The question addressed here is at which biaxial strain in the (001) plane the volume per atom of Sr2TiSnO6 (I4/m) reaches 12.44 Å³, within 0.01 Å³, and it is answered by PBEsol calculations in VASP. Calculations are available only at -0.5, 0, +0.5 and +1 %, so the answer can be given only in terms of these settings.

A first calculation at 0 % gives a value of 12.52 Å³.

It is established that stretching a crystal usually gives it more volume. As the value found up to this point is too high, the search continued at −0.5 %, where the calculation gave 12.44 Å³. The result is thus within the tolerance, which concludes the search after two runs.